# Which of the crystals that contain niobium has the density of states near the Fermi level we need

This search covers 14 crystals that contain niobium and looks for a density of states near the Fermi level of 0.330 states/eV per atom within 0.020 states/eV per atom, using PBEsol as implemented in the unnamed code for one candidate after another. The table below lists the volume per atom of each candidate, taken from earlier calculations.

```json
[
  {"candidate": "NbAlCuRh", "structure": "P4mm", "volume per atom (Å³)": 14.0},
  {"candidate": "NbS", "structure": "NiAs type", "volume per atom (Å³)": 15.1},
  {"candidate": "Ti3NbAl2N2", "structure": "P3m1", "volume per atom (Å³)": 13.1},
  {"candidate": "TaNb3N4", "structure": "R-3m", "volume per atom (Å³)": 10.5},
  {"candidate": "NbZnAu6", "structure": "P4/mmm", "volume per atom (Å³)": 16.9},
  {"candidate": "YNbN2", "structure": "P6_3/mmc", "volume per atom (Å³)": 11.9},
  {"candidate": "NbPtRh2", "structure": "P4/mmm", "volume per atom (Å³)": 14.6},
  {"candidate": "Nb7V", "structure": "I4/mmm", "volume per atom (Å³)": 17.0},
  {"candidate": "NbW3", "structure": "P4/mmm", "volume per atom (Å³)": 16.1},
  {"candidate": "NbW2Si6", "structure": "Fmmm", "volume per atom (Å³)": 13.7},
  {"candidate": "ZrNb3C4", "structure": "R-3m", "volume per atom (Å³)": 11.4},
  {"candidate": "TiNbC2", "structure": "P4/mmm", "volume per atom (Å³)": 10.5},
  {"candidate": "Zr2HfNbN4", "structure": "P-6m2", "volume per atom (Å³)": 11.3},
  {"candidate": "Nb2VN3", "structure": "P-6m2", "volume per atom (Å³)": 9.9}
]
```

Among crystals that contain niobium, a larger volume per atom mostly goes with a higher density of states near the Fermi level, according to earlier results. This tells us where to look first. Our first calculation is for Zr2HfNbN4: 0.359 states/eV per atom. That is too high, so next we take a crystal with a smaller volume per atom: TiNbC2, whose volume per atom is 10.5 Å³. It gives 0.317 states/eV per atom. The result lies within the tolerance, so this crystal is the one we wanted.